Search across 11 crystals of two elements. Target band gap: 2.5 eV ± 0.1 eV. Each candidate is run with HSEsol in VASP. The crystal structures used here had been relaxed with r2SCAN+D3(BJ).

Available beforehand: mean atomic mass for every candidate.

| candidate | mean atomic mass (u) |
|---|---|
| SnO (P4/nmm) | 67 |
| MoTe2 (P2_1/m) | 117 |
| ZrSe2 (P2_1/c) | 83 |
| ZrTe2 (CdI2 type) | 115 |
| PI5 (P4/nmm) | 111 |
| Sb2S3 (R-3m) | 68 |
| ZrSe2 (P4_2/nmc) | 83 |
| ZrSe2 (CdI2 type) | 83 |
| GaTe (C2/m) | 99 |
| PBr5 (P4/nmm) | 72 |
| PCl5 (P4/nmm) | 35 |

Among crystals of two elements, earlier results link a higher mean atomic mass to a smaller band gap in most cases. The search uses this to pick the next candidate.

First candidate: ZrSe2 (P4_2/nmc). Band gap: 1.1 eV. This lies below the target. A crystal with a lower mean atomic mass is tried next: PCl5, at 35 u. The result is 2.5 eV. That matches the target of 2.5 eV, so this crystal is the answer. Search closed after two runs.